Target change in volume per atom among point defects in crystals that contain selenium

Candidates are taken from 14 point defects in crystals that contain selenium and calculated one by one with the unnamed plane-wave code at the PBE+D3(BJ) level, until one has a change in volume per atom within 0.2 % of -0.8 %. The distance to the site's neighbours of each candidate is known from earlier calculations:

| candidate | crystal structure | defect | mean distance to neighbours (Å) |
|---|---|---|---|
| Pd2Te2SeS | P3m1 | N-doped, cell of 36 atoms | 2.22 |
| W2TeSe3 | P3m1 | 11.1% P | 2.44 |
| W3Se2S4 | Cm | 8.33% Cl | 2.49 |
| ScVSe2S2 | P3m1 | N-doped, cell of 24 atoms | 1.96 |
| NbWSe4 | P-6m2 | 6.25% Cl | 2.48 |
| TaMoSe4 | P-6m2 | I-doped, cell of 24 atoms | 2.74 |
| ZrHfTe2Se2 | P3m1 | 25% Bi | 3.15 |
| Hf2Te2SeS | Cm | As-doped, cell of 24 atoms | 2.63 |
| Ga4Se3S | P3m1 | 6.25% Pb | 2.76 |
| WMoSe4 | C2/m | Bi-doped, cell of 24 atoms | 2.76 |
| TaW3Se4S4 | P3m1 | Al-doped, cell of 36 atoms | 2.56 |
| In4TeSe2S | P3m1 | P-doped, cell of 32 atoms | 2.54 |
| TaSnSe2S2 | Pm | Cl-doped, cell of 24 atoms | 2.77 |
| GaSe | P6_3/mmc | 6.25% Bi | 2.72 |

In earlier results for point defects in crystals that contain selenium, distance to the site's neighbours and change in volume per atom mostly rise together: a larger distance to the site's neighbours means a larger change in volume per atom. This informs which candidate is tried. The search starts with Ga4Se3S with 6.25% Pb, which gives 2.4 %. This is too high, so a crystal with a smaller distance to the site's neighbours is next: N-doped Pd2Te2SeS, with 2.22 Å. It gives -1.8 %. A straight line through the last two results puts the target at a distance to the site's neighbours of about 2.35 Å. Of the candidates left, W2TeSe3 with 11.1% P comes nearest, at 2.44 Å, and it gives -0.9 %. This crystal fits the search, which ends after three runs.